The biaxial strain in the (001) plane at which the maximum zone-centre phonon frequency without LO shift of LiScTeS (Pmm2) attains 413.3 cm⁻¹, within 2.0 cm⁻¹, was located by means of PBEsol calculations in GPAW. Runs are available at -3, -2, -1 and 0 % and at no other settings.

The first run was performed at −2 % and gave 437.5 cm⁻¹. As this exceeds the target and the direction of change was not yet known, we performed a further calculation at −1 %, which yielded 425.9 cm⁻¹. A straight line through the last two points reaches the target at about +0.1 %. The nearest available setting is 0 %, which gave 413.5 cm⁻¹. With this value inside the tolerance, the search was concluded.